**Searching crystals of four elements for a wanted effective electron mass**

Which of 12 crystals of four elements has an effective electron mass of 0.447 mₑ, within 0.020 mₑ? We calculate the effective electron mass with PBE+D3 in CP2K 2026.2, one candidate at a time.

From earlier calculations, we already know the minimum direct gap of each candidate. The table below lists these values.

| candidate | minimum direct gap (eV) |
|---|---|
| AlGaBP3 (P3m1) | 1.0 |
| KCuAgI3 (Pmm2) | 1.3 |
| AlGa3AsP3 (Cm) | 1.3 |
| Al4Sb2AsP (Pm) | 0.8 |
| AuSbSeS (R3m) | 1.4 |
| Cs2BaPbI6 (P4/mmm) | 1.8 |
| Al3Ga2Sb4As (Imm2) | 0.6 |
| Al3Ga4SbAs6 (I-4m2) | 0.6 |
| NaTlSb2S4 (C2/m) | 0.8 |
| Al3In2Sb4As (Imm2) | 0.4 |
| CuCNO (R3m) | 1.9 |
| Zn4SiSnO8 (F-43m) | 1.3 |

We can use what earlier results tell us about crystals of four elements. In these, the ones with a larger minimum direct gap mostly also have a larger effective electron mass, and this steers the search.

1. Starting with Al4Sb2AsP, we find an effective electron mass of 0.328 mₑ.
2. That is too low, so next we take a crystal with a larger minimum direct gap: AlGaBP3, whose minimum direct gap is 1.0 eV. It gives 0.435 mₑ.

So this crystal is the one we were searching for, and we can stop here.